The search determines the biaxial strain in the (110) plane at which the density of WMoO6 (P4mm) reaches 5.465 g/cm³ to within 0.020 g/cm³, using PBEsol calculations in VASP 6.6.1. The computed data cover only the settings -1.2, 0, +1.2 and +2.4 %.

The search starts at 0 %, with 5.596 g/cm³. It is known that stretching a crystal usually lowers its density. As the value obtained so far is too high, +1.2 % is chosen next and yields 5.476 g/cm³. This meets the target within the tolerance and concludes the search.